The aim was to find which of 16 crystals of space group Pm has a shear modulus of 39 GPa, within 1 GPa. Candidates were calculated one after another using GFN1-xTB in tblite. The table below lists the volume per atom of each candidate, taken from earlier calculations.

```
candidate      volume per atom (Å³)
Al2Ga3InAs4P2                 23.08
Nb2Mo2SeS5                    17.42
In6AsP5                       26.85
SiGe4Sn2Pb                    27.74
Al2Ga2SbAsP2                  23.18
AlGa3In2P6                    23.25
Si5Ge6Sn                      23.79
In8As3P5                      27.09
ScGa3In4N8                    13.73
Al2GaInP4                     22.73
Ga8As3P5                      23.00
AlGaAsP                       22.20
Ga3SbAs3P                     22.89
HfSi5C6                       12.02
Ga3BiN4                       14.39
Si3Ge3Sn2                     25.08
```

For crystals of space group Pm, earlier results indicate that the shear modulus is mostly lower where the volume per atom is larger. The choice of candidates follows this trend.

We started with SiGe4Sn2Pb, which gave 22 GPa. The last result fell short of the target. We therefore moved to a smaller volume per atom and calculated Al2GaInP4 (22.73 Å³), obtaining 33 GPa. To raise the result, the next candidate needed a smaller volume per atom. AlGaAsP, with 22.20 Å³, gave 34 GPa. With the result below the target, we turned to Nb2Mo2SeS5, whose volume per atom of 17.42 Å³ is smaller. It yielded 45 GPa. The search ended without a match. Given the results so far and the rule that guided the search, the wanted crystal should have a volume per atom between 17.42 Å³ and 22.20 Å³. None of the untried candidates falls within this interval. The closest result was that of AlGaAsP, at 34 GPa.